**Finding a crystal with a set density among crystals of space group Pmm2**

I search 14 crystals of space group Pmm2 for a density of 7.8 g/cm³ ± 0.3 g/cm³, calculating one candidate after another with PBE in VASP.

For guidance, here is the mean atomic mass of each candidate, known beforehand.

| candidate | mean atomic mass (u) |
|---|---|
| TaCo2Ni | 89.38 |
| Na4ZnFe3As4 | 52.05 |
| Al2In2SbAsP2 | 67.78 |
| ZrTiH2 | 35.28 |
| TiCu2W | 89.70 |
| Co5Rh | 66.26 |
| YTaPb2O6 | 78.03 |
| Fe2CoNi2Pt3 | 109.16 |
| CsYSO | 67.47 |
| Cu2AuPdSn4 | 113.17 |
| Be3BiSb | 71.56 |
| HfTa3Si4 | 104.21 |
| Zr2HfNbO8 | 48.49 |
| Al4As3P | 45.46 |

Guide for the choice: in earlier results for crystals of space group Pmm2, crystals with a higher mean atomic mass have mostly had a higher density. My first run is for Be3BiSb. The density is 6.0 g/cm³. That is too low, so I turn to a crystal with a higher mean atomic mass: TaCo2Ni, at 89.38 u. It gives 11.8 g/cm³. A straight line through the last two results puts the target at a mean atomic mass of about 77.09 u. Of those left, YTaPb2O6 comes nearest (78.03 u), and it gives 7.9 g/cm³. It matches the target of 7.8 g/cm³, and I stop after three runs.